For Al3GaO6 (R3), the biaxial strain in the (0001) plane is sought at which the volume per atom equals 8.85 Å³ to within 0.02 Å³. The calculations use PBEsol in VASP. Calculations are possible at -1, 0, +1 and +2 % and at no other settings.

Starting at +1 %, the result is 8.97 Å³. It is known that stretching a crystal usually gives it more volume. With the current value too high, this points to 0 % as the next setting, which gives 8.84 Å³. This agrees with the target of 8.85 Å³ within the tolerance. The search stops.